**Selection of a crystal with a target volume per atom from crystals of space group R3c that contain sulfur**

From a set of 8 crystals of space group R3c that contain sulfur, a crystal with a volume per atom of 17.230 Å³, allowing a deviation of 0.200 Å³, is to be found. Each candidate is calculated individually in VASP at the PBE level. The candidates are listed below together with their mean atomic mass, which is known beforehand.

```
candidate  mean atomic mass (u)
ZnSiS3                     37.9
Ag3PS3                     64.4
NaNbS3                     42.4
Ag3SbS3                    77.4
ZnGeS3                     46.8
TaAgS3                     77.0
Ag3AsS3                    70.7
LiTaS3                     56.8
```

For crystals of space group R3c that contain sulfur, it is known from earlier results that a higher mean atomic mass is mostly accompanied by a larger volume per atom. This trend is used to select the next candidate.

The calculation of ZnGeS3 is carried out first and gives 18.830 Å³.

The last result exceeds the target. A candidate with a lower mean atomic mass is therefore calculated: ZnSiS3 (37.9 u), which yields 17.324 Å³.

The search ends here, since this crystal reaches the target of 17.230 Å³ within the tolerance after two runs.